At which thickness of a film with (11-20) faces does the work function of ZrMoN2 (P-6m2) reach 3.84 eV, within 0.01 eV? We answer this with PBEsol calculations in Quantum ESPRESSO. Calculations can be done at 4.4, 5.9, 7.4 and 8.8 Å only, which sets the resolution of the answer.

At 5.9 Å, the first result is 3.76 eV.

The result falls short of the target. To find the direction, we run at 8.8 Å and obtain 3.84 eV. That meets the target of 3.84 eV within the tolerance. The search ends after two runs.